The aim is to find, among 16 crystals that contain palladium, a crystal whose density comes to 10.93 g/cm³ within 0.30 g/cm³. The density of one candidate at a time is calculated with PET-OMat-S in UPET. Before any calculation of the target property, the mean atomic mass of every candidate was already available, as listed below.

```json
[
  {"candidate": "CoPd", "structure": "C2/m", "mean atomic mass (u)": 82.68},
  {"candidate": "ZnAl4Pd", "structure": "I422", "mean atomic mass (u)": 46.62},
  {"candidate": "BaPdS3", "structure": "P6_3/mmc", "mean atomic mass (u)": 67.99},
  {"candidate": "AlCuPd2", "structure": "I4/mmm", "mean atomic mass (u)": 75.84},
  {"candidate": "CoPd2Si6", "structure": "I4/mmm", "mean atomic mass (u)": 48.92},
  {"candidate": "Co3PdSi4", "structure": "R3", "mean atomic mass (u)": 49.44},
  {"candidate": "LiPd2Sb", "structure": "Heusler", "mean atomic mass (u)": 85.39},
  {"candidate": "NbPdSi2", "structure": "Pmma", "mean atomic mass (u)": 63.87},
  {"candidate": "Pd7W", "structure": "Fm-3m", "mean atomic mass (u)": 116.10},
  {"candidate": "Sr2Pd3Pt", "structure": "R-3m", "mean atomic mass (u)": 114.93},
  {"candidate": "Rb4PdPtC4", "structure": "P-3m1", "mean atomic mass (u)": 69.14},
  {"candidate": "Pd4SiGe", "structure": "P-6m2", "mean atomic mass (u)": 87.73},
  {"candidate": "Fe2Ni8PdPt", "structure": "Pm", "mean atomic mass (u)": 73.56},
  {"candidate": "AlPd3", "structure": "Cu3Au type", "mean atomic mass (u)": 86.56},
  {"candidate": "NiPd2WSi2", "structure": "P3m1", "mean atomic mass (u)": 85.26},
  {"candidate": "Hf2PdPtSiGe", "structure": "Pmm2", "mean atomic mass (u)": 126.53}
]
```

Among crystals that contain palladium, earlier results indicate that a higher mean atomic mass mostly goes with a higher density, so the search was steered by the mean atomic mass of each candidate. The search begins with Pd4SiGe, and the calculation gives 9.79 g/cm³. Being below the target, this calls for a higher mean atomic mass. The next candidate is therefore Sr2Pd3Pt, whose mean atomic mass of 114.93 u leads to 9.22 g/cm³. With Sr2Pd3Pt, the result moved the wrong way despite the rule of thumb, so other factors besides the mean atomic mass play a part. The search is continued. To bring the value up, the search turns to Hf2PdPtSiGe, which has a higher mean atomic mass of 126.53 u. Its result is 11.01 g/cm³. With this the search ended, since this crystal meets the target of 10.93 g/cm³, after three runs in total.